**Search over biaxial strain in the (111) plane for a set mean nearest-neighbour distance in LaAlO3 (cubic perovskite)**

For LaAlO3 (cubic perovskite), the biaxial strain in the (111) plane is varied until the mean nearest-neighbour distance comes within 0.0030 Å of 2.0758 Å. All runs use PET-MAD-S 1.6 in UPET. The choice of setting is limited to 0, +1.5, +3 and +4.5 %.

First run: 2.0447 Å at 0 %. So far the result is too low. Since stretching a crystal usually moves its atoms apart, the search moves to +3 %. The value there is 2.0705 Å.

The last change moved the value the right way. Going further, to +4.5 %, gives 2.0842 Å. +3 % and +4.5 % are neighbouring settings. The target of 2.0758 Å lies between their results. Neither result is within the tolerance. The closer one is +3 %, with 2.0705 Å. A straight line between the two results reaches 2.0758 Å at about +3.6 %.

All runs described above are listed below in the order they were made.

```
strain (%)  mean nearest-neighbour distance (Å)
0                                        2.0447
3                                        2.0705
4.5                                      2.0842
```